### A worked example: pressure and the change in volume per atom of PbTiO3 (cubic perovskite)

Our question: at what pressure does the change in volume per atom of PbTiO3 (cubic perovskite) reach −5.425 %, within 0.200 %? We answer it with PBEsol calculations in SIESTA 5.4.2. We can only run the calculation at a fixed set of settings. These are 4, 8, 12 and 16 GPa.

Run one, at 8 GPa, gives −3.778 %. The result lies above the target. One run gives no direction, so we test 16 GPa. That gives −6.891 %. A linear estimate from the last two runs puts the target near 12.2 GPa. We take the closest setting we have, 12 GPa. The result is −5.452 %. This is within the tolerance, and the search ends. In total we made three runs.